# ZrPtAs2Cl2 (P2/m): pressure required for a target volume per atom

The pressure is sought at which ZrPtAs2Cl2 (P2/m) has a volume per atom of 20.6 Å³, within 0.1 Å³, using calculations with r2SCAN+D3(BJ) in VASP. Calculations are available only at 0, 1.5, 3, 4.5 and 6 GPa.

At 0 GPa, the first run yields 21.8 Å³. The value so far is too high. Since pressure lowers the volume per atom, the next setting is 1.5 GPa, which gives 21.2 Å³. Drawn through the last two runs, a straight line meets the target at about 3.0 GPa. The next run is at 3 GPa, the nearest setting, and gives 20.7 Å³. With this value inside the tolerance, no further runs are needed.